### Screening crystals that contain ruthenium for a target density of states near the Fermi level

Which of these 14 crystals that contain ruthenium has a density of states near the Fermi level of 0.562 states/eV per atom, within 0.020 states/eV per atom? The density of states near the Fermi level is calculated with PBE in CP2K, one candidate at a time. Each crystal structure had first been relaxed with PBEsol, and these calculations build on that. Below is the mean atomic mass of each candidate, known beforehand.

| candidate | structure | mean atomic mass (u) |
|---|---|---|
| TaIrRuGe | P4mm | 137 |
| Ba2TaRuO6 | Fm-3m | 65 |
| IrRu3 | P-6m2 | 124 |
| Ru2SiPb | P2_1 | 109 |
| Sr2ZrRuO6 | P4/mmm | 46 |
| RuPbSeO3 | Amm2 | 73 |
| ScRu | CsCl type | 73 |
| Sc2RuBiO6 | R3 | 50 |
| Co2RuSi6 | P-3m1 | 43 |
| HfRuN2 | P-6m2 | 77 |
| Al6Ru | R-3 | 38 |
| RuSbO3 | P4mm | 54 |
| CoNiRuGe6 | Imm2 | 73 |
| VRuO4 | Cmmm | 36 |

Earlier results for crystals that contain ruthenium show that those with a higher mean atomic mass mostly have a higher density of states near the Fermi level, which helps guide the choice.

1. The first candidate is RuSbO3, and its density of states near the Fermi level comes out as 0.426 states/eV per atom.
2. The value falls short, so the search turns to HfRuN2, whose mean atomic mass is higher at 77 u. Its result is 0.660 states/eV per atom.
3. Drawing a straight line through the two latest results, the target should lie near a mean atomic mass of 67 u. The closest remaining candidate is Ba2TaRuO6 (65 u), which yields 0.337 states/eV per atom.
4. That is below the target. Next comes RuPbSeO3, with a higher mean atomic mass of 73 u, and it gives 0.552 states/eV per atom.

This crystal is within the tolerance, and the search is complete.